**Tuning the mean nearest-neighbour distance of GeSiC2 (R3m) by biaxial strain in the (11-20) plane**

I need the biaxial strain in the (11-20) plane at which GeSiC2 (R3m) has a mean nearest-neighbour distance of 1.9096 Å, with a tolerance of 0.0010 Å. To find it I ran PBEsol calculations in VASP at several settings. Only the following settings can be run: -1, -0.5, 0, +0.5 and +1 %.

Starting point: 0 %, with a result of 1.9049 Å. It is known that stretching a crystal usually moves its atoms apart. The value I have is too low, so I stepped to +1 % on the appropriate side and obtained 1.9150 Å. A linear estimate from the last two points puts the target near +0.47 %. I ran the closest setting, +0.5 %, and got 1.9099 Å. That is within tolerance, so I stopped there.